This search looks for the biaxial strain in the (001) plane that brings the minimum optical phonon frequency of Pt3W (I4/mmm) to 98.9 cm⁻¹, within 0.5 cm⁻¹, using PBE in the unnamed code. We can run at -2.25, -1.5, -0.75 and 0 %, nothing in between.

The first run, at -2.25 %, gives 108.6 cm⁻¹. Result too high at the extreme setting used first. Only one side is left to try, starting with -1.5 %: 106.3 cm⁻¹. The last change moved toward the target without reaching it, so 0 % is next and gives 98.7 cm⁻¹. Close enough to 98.9 cm⁻¹, and the search stops here.